I searched for the share of Hf replaced by Sn at which the calculated lattice parameter c of ZrHfS4 (P2/m) equals 6.3743 Å within 0.0100 Å. All runs used rev-vdW-DF2 in CP2K. I could run the calculations only at the following settings: 0, 25, 50, 75 and 100 %.

The first run, at 100 %, gave 6.4951 Å. At the extreme setting used first, the result came out too high. This left settings on one side only, and the following run, at 50 %, gave 6.3307 Å. A linear estimate from the last two results puts the target near 63 %. I used the closest available setting, 75 %, which gave 6.4048 Å. The search ended without a match. The target of 6.3743 Å falls between the results for the neighbouring settings 50 % and 75 %, but both lie outside the tolerance. I report 75 % as the closest, at 6.4048 Å, and linear interpolation places the target near 65 %.